The aim is to find, among 12 crystals of four elements, one with a mean nearest-neighbour distance of 2.589 Å to within 0.030 Å. Each candidate was calculated in turn with PBEsol in the unnamed plane-wave code.

The mean atomic mass is already known for each candidate:

```
candidate             mean atomic mass (u)
Fe3Co3NiPd2 (P31m)                   68.43
Zn3Ge2As2O2 (I4/mmm)                 58.14
La2LuAlO6 (P4/mmm)                   57.58
Zn2Cd5Se6S (R3m)                     85.62
BaCu4Pb3Te8 (I4mm)                  127.12
Y2Pt2GeSn (P-4m2)                   126.55
NbVPC (R3m)                          46.71
SrMg2AlIn (I4mm)                     55.61
ZrTi3CrN5 (I4mm)                     35.69
Zr3Co3SiGe2 (P-6)                    69.31
KTiTlF6 (P3m1)                       45.04
Mg2Cd2Se3S (Cm)                      67.80
```

Among earlier results for crystals of four elements, those with a higher mean atomic mass mostly have a larger mean nearest-neighbour distance, which guides the choice here.

Starting with Fe3Co3NiPd2, we obtain 2.490 Å. The result is below the target, so we moved to Zn2Cd5Se6S, whose mean atomic mass is higher at 85.62 u. It gives 2.526 Å. From the last two runs, a linear estimate points to a mean atomic mass of about 115.70 u. Y2Pt2GeSn, with 126.55 u, is closest among the rest and yields 2.794 Å. No crystal was found. On the evidence gathered and the rule steering the search, the mean atomic mass ought to lie between 85.62 u and 126.55 u, and no untried candidate has a mean atomic mass in that range. The best result was Zn2Cd5Se6S's, at 2.526 Å.